Search log for Ti3AlN (Pm-3m): which strain along [001] under uniaxial stress gives a mean nearest-neighbour distance of 2.252 Å, with a tolerance of 0.001 Å? Each point is a BLYP calculation in VASP. Of all possible settings, only 0, +1.2, +2.4 and +3.6 % can be used in a run.

Starting point 0 % yields 2.258 Å. With the starting run at the edge of the range and its value too high, all remaining candidates lie on one side. Result for +1.2 %: 2.252 Å. This meets the tolerance. Search finished.